Screening crystals of two elements for a chosen volume per atom

Out of 8 crystals of two elements, which one has a volume per atom of 25.66 Å³ within 0.60 Å³? Candidates are calculated one at a time with BLYP+D4 in GPAW to answer this. The mean atomic mass, known beforehand for all candidates, is given in the table below.

```
candidate           mean atomic mass (u)
SrO (rock salt)                    51.81
HfN (rock salt)                    96.25
TaS2 (P6_3/mmc)                    81.69
SnAs (rock salt)                   96.82
HfS2 (CdI2 type)                   80.87
MgB2 (P6/mmm)                      15.31
GaN (wurtzite)                     41.87
CdTe (zinc blende)                120.00
```

In earlier results for crystals of two elements, those with a higher mean atomic mass have mostly had a larger volume per atom as well, and this guides the choice here.

First up is SrO, with a result of 17.49 Å³. The value falls short, so the next choice is TaS2, whose mean atomic mass of 81.69 u is higher. Its result is 19.19 Å³. That is too low, so the next candidate should have a mean atomic mass that is higher: SnAs, with 96.82 u. It gives 24.14 Å³. The result is too low, so a crystal whose mean atomic mass is higher comes next. That is CdTe (120.00 u), which gives 34.71 Å³. Unfortunately this one ends without a hit. Every result so far, read together with the rule that steered the search, points to a mean atomic mass between 96.82 u and 120.00 u, and none of the candidates we haven't tried yet lies in that range. For the record, SnAs came closest to 25.66 Å³ with 24.14 Å³.